At which share of Ta replaced by Mo does the volume per atom of TaB2 (P6/mmm) come to 9.040 Å³, to within 0.020 Å³? This question is addressed through PBEsol calculations carried out in Quantum ESPRESSO. The available settings are limited to 0, 33.3, 66.7 and 100 %, and calculations at intermediate values are not possible.

The initial run was made at 33.3 % and produced 8.906 Å³. The result lies below the target. Since one run alone does not indicate the direction of change, a further calculation was performed at 66.7 %. It gave 8.779 Å³. The last step went in the wrong direction, so the next run was made on the other side, at 0 %. It gave 9.027 Å³. The result is within the tolerance, so no further runs are required.